A value of the biaxial strain in the (0001) plane is sought for which Sb2Te2Se (R-3m) has a density of 6.559 g/cm³, within 0.007 g/cm³. The density is calculated with SevenNet-l3i5+D3(BJ) using SevenNet. No settings other than -2, -1, 0, +1 and +2 % are available for runs.

A first calculation is made at 0 %, with the result 6.481 g/cm³. The current value being too low, the next setting is taken on the side indicated by the fact that stretching a crystal usually lowers its density. At -2 %, 6.561 g/cm³ is found. The target of 6.559 g/cm³ is thus reached within the tolerance, and the search ends here. From interpolation between the runs, about -1.95 % is estimated for exactly 6.559 g/cm³.